The goal is to find, among 11 crystals that contain nickel, one with a volume per atom of 12.06 Å³ to within 0.40 Å³. We compute the volume per atom candidate by candidate, using PBE+U in VASP. For every candidate, we already know the mean atomic mass, listed here:

```
candidate    structure  mean atomic mass (u)
Li2NiW2O8          P-1                  43.7
NiAg2O2F         P-3m1                  54.2
MgMn4Ni3O12       Im-3                  30.6
Ti2NiO5           Cmcm                  29.3
EuNiAs        P6_3/mmc                  95.2
V2Ni2Au2O11       C2/m                  46.4
CsRb2NiF6          R-3                  47.7
MnNiCuF6        P4_2nm                  32.4
Sr2NiSi2O7     P-42_1m                  33.5
MgNi2B2O6         Pnnm                  23.6
BaNiF4          Cmc2_1                  45.3
```

Because earlier results for crystals that contain nickel show a higher mean atomic mass mostly paired with a larger volume per atom, the mean atomic mass guides which candidate to try.

We start with Sr2NiSi2O7, whose volume per atom comes out as 14.21 Å³. The result exceeds the target, and the search turns to a lower mean atomic mass. The choice is Ti2NiO5, at 29.3 u, which yields 11.61 Å³. This undershoots. The search turns to MnNiCuF6, whose mean atomic mass is higher at 32.4 u. The result is 12.23 Å³. The crystal MnNiCuF6 meets the target with 12.23 Å³, after three runs.